The question is at which share of Sb replaced by As the volume per atom of Al8In2Sb5P5 (Cm) reaches 23.715 Å³, within 0.100 Å³. I answered it with r2SCAN calculations in VASP. Only the following settings are available for the runs: 0, 20, 60, 80 and 100 %.

A first calculation at 80 % comes out at 23.157 Å³. This falls short of the target. To find out which way to move, the next run is at 100 %, and it comes out at 22.587 Å³. The linear estimate through the last two runs is about 60 %. Running the nearest setting, 60 %, gives 23.755 Å³. The result is within the tolerance around the target, which ends the search after three runs.

Here is the full list of runs, in the order I ran them:

```
share replaced (%)  volume per atom (Å³)
80                                23.157
100                               22.587
60                                23.755
```